To find the share of Si replaced by Al at which RuWSi (P-62m) has a density of states near the Fermi level of 0.77 states/eV per atom within 0.01 states/eV per atom, runs at several settings are calculated with PBE in FLEUR. Calculations are available only at 0, 33.3, 66.7 and 100 %.

At 0 %, the first calculation gives 0.86 states/eV per atom. The search began at the end of the range of settings, where the result came out too high. This leaves settings on one side only. With 66.7 % the calculation gives 0.77 states/eV per atom. The target is reached within the tolerance, and the search finishes here.